**Looking through lutetium-doped crystals for a given substitution energy**

Among 12 lutetium-doped crystals, I searched for one with a substitution energy of 0.294 eV, within 0.050 eV. The calculations used PET-MAD-S 1.6 in UPET 0.3.1, one candidate per run. The change in volume per atom of every candidate is already known from earlier calculations. I have listed them below.

```
candidate   crystal structure                      defect  change in volume (%)
ScB2                   P6/mmm  Lu-doped, cell of 54 atoms                  0.58
BaSrBi6                P4/mmm  Lu-doped, cell of 32 atoms                 -0.83
ThBiSe                 P4/nmm  Lu-doped, cell of 24 atoms                 -0.48
YB6                     Pm-3m  Lu-doped, cell of 56 atoms                  0.14
CaMgZn4As4               P2/m  Lu-doped, cell of 40 atoms                 -0.67
LaBC                     I4mm  Lu-doped, cell of 24 atoms                 -2.83
YGe3                     Cmcm  Lu-doped, cell of 32 atoms                 -0.65
LiInAg2               Heusler  Lu-doped, cell of 32 atoms                  2.17
ZrSO                   P4/nmm  Lu-doped, cell of 24 atoms                  1.02
CdS               zinc blende  Lu-doped, cell of 32 atoms                  0.47
SrCu4As2                 R-3m  Lu-doped, cell of 28 atoms                 -3.05
MoP                   WC type  Lu-doped, cell of 36 atoms                  1.76
```

Among lutetium-doped crystals, a larger change in volume per atom mostly goes with a lower substitution energy. That is what earlier results show. It guided my choice here.

The search began with Lu-doped ZrSO. That gives 0.104 eV. This falls short. Lu-doped CdS has a smaller change in volume per atom, 0.47 %, so I tried it next. It gives -2.636 eV. With Lu-doped CdS, the rule of thumb failed. Other factors besides change in volume per atom matter here. To bring the value up, the search moves to a smaller change in volume per atom. With -3.05 %, Lu-doped SrCu4As2 is chosen, and it gives 0.315 eV. So this is the crystal that meets 0.294 eV.